### A target formation energy among crystals that contain lanthanum

Among 13 crystals that contain lanthanum, we look for one with a formation energy of −2.97 eV/atom ± 0.10 eV/atom. Candidates are calculated one by one with PBEsol in VASP.

Earlier calculations give the volume per atom of each candidate:

\begin{tabular}{lrr}
\hline
candidate & structure & volume per atom (Å³) \\
\hline
NaLaZn3CdP4 & Pm & 19.832 \\
La6In2CN & Fm-3m & 26.866 \\
CsLaMoO5 & P4/nmm & 18.584 \\
LaPd2P2 & I4/mmm & 17.084 \\
La2TiZnO6 & R-3 & 12.101 \\
LaAlS3 & R-3c & 19.924 \\
LaGaO3 & Pnma & 11.759 \\
NaLaSi4 & Pmmm & 20.713 \\
LaYBe2O5 & Cc & 10.700 \\
La3YSc4O12 & Pm & 12.869 \\
La8S & P-62m & 31.876 \\
LaN & rock salt & 18.064 \\
LaLu5Al2O12 & Cm & 12.704 \\
\hline
\end{tabular}

In earlier results for crystals that contain lanthanum, volumes per atom and formation energies mostly rise together. A larger volume per atom thus suggests a higher formation energy.

Starting with La6In2CN, the calculation gives −0.63 eV/atom.

The result is above the target. A smaller volume per atom is needed, so LaPd2P2 (17.084 Å³) comes next and gives −1.08 eV/atom.

Too high, so next a crystal with a smaller volume per atom: LaYBe2O5, at 10.700 Å³. It gives −3.22 eV/atom.

By a straight line through the last two points, the target lies near a volume per atom of 11.446 Å³. LaGaO3, with 11.759 Å³, comes closest and gives −2.82 eV/atom.

After four runs, the search ends without a match. The results so far and the rule that guided the search put the wanted volume per atom between 10.700 Å³ and 11.759 Å³, but no untried candidate falls in that range. The closest result was that of LaGaO3, at −2.82 eV/atom.